This section records a search for the share of Si replaced by As at which the lattice parameter b of NiPt3Si4 (Pm) equals 3.586 Å to within 0.002 Å. All runs used PBEsol in CP2K 2026.2. I can only run the calculation at the following settings: 0, 6.25, 12.5 and 25 %.

The first run, at 6.25 %, gives 3.572 Å. The value is too low. With a single run the direction is not yet clear, so I tried 0 % next, which gives 3.561 Å.

A straight line through the last two runs reaches the target at about 14.2 %. The nearest setting available is 12.5 %, which gives 3.586 Å. That result lies close enough to the target of 3.586 Å, and the search stops after three runs.